For 11 crystals of space group Pa-3, PBEsol calculations in VASP 6.6.1 determine the linear thermal expansion coefficient at 300 K one crystal at a time until one matches 12.28 ×10⁻⁶/K within 0.40 ×10⁻⁶/K.

From earlier calculations, the shear modulus of every candidate is known:

```
candidate,shear modulus (GPa)
MgTe2,23
OsTe2,96
NiP2,103
FeSe2,113
PtP2,125
NiSe2,48
AuSb2,29
RhS2,59
PtAs2,92
CuS2,41
CuSe2,31
```

In earlier results, crystals of space group Pa-3 whose shear modulus is higher mostly show a linear thermal expansion coefficient at 300 K that is smaller. The choice of candidates relies on this.

First, we calculate CuS2 and obtain 14.18 ×10⁻⁶/K. Too high, so we choose RhS2, whose shear modulus is higher at 59 GPa. Its result is 3.75 ×10⁻⁶/K. A straight line through the last two results puts the target at a shear modulus of about 44 GPa. Among the remaining candidates, NiSe2 comes nearest (48 GPa), and it gives 12.22 ×10⁻⁶/K. With this result inside the tolerance, the search is complete.